### Finding the pressure that gives KBr (rock salt) a target density

Which pressure brings the density of KBr (rock salt) to 3.22 g/cm³, within 0.03 g/cm³? The answer is sought with PBEsol in SIESTA. Calculations are available only at the following settings: 0, 1.5, 3 and 6 GPa.

We start at 0 GPa and obtain 2.86 g/cm³. So far the result is too low. It is known that pressure raises the density. The search therefore continues with 1.5 GPa and obtains 3.07 g/cm³. A straight line through the last two runs reaches the target at about 2.6 GPa. The nearest available setting is 3 GPa, which gives 3.24 g/cm³. This lies within the tolerance of the target, so the search ends after three runs.

All runs from this section are collected in the following table in the order they were carried out.

| pressure (GPa) | density (g/cm³) |
|---|---|
| 0 | 2.86 |
| 1.5 | 3.07 |
| 3 | 3.24 |